## Finding the strain along [100] under uniaxial stress at which HfCd2Cu4SnS8 (Amm2) reaches a set minimum direct gap

Goal: the strain along [100] under uniaxial stress at which the minimum direct gap of HfCd2Cu4SnS8 (Amm2) reaches 1.765 eV, within 0.006 eV. Calculations use HSE06 in VASP 6.6.1. The available settings are -1.6, -0.8, 0, +0.8 and +1.6 %. No others can be run.

The first run is at 0 %. It gives 1.709 eV. Below target. With one point the trend is unknown, so +0.8 % is tried next. Result: 1.680 eV. The last two points on a straight line give about -1.54 % for the target. The run goes to -1.6 %, the nearest option, and gives 1.761 eV. This is within the tolerance. The search ends here.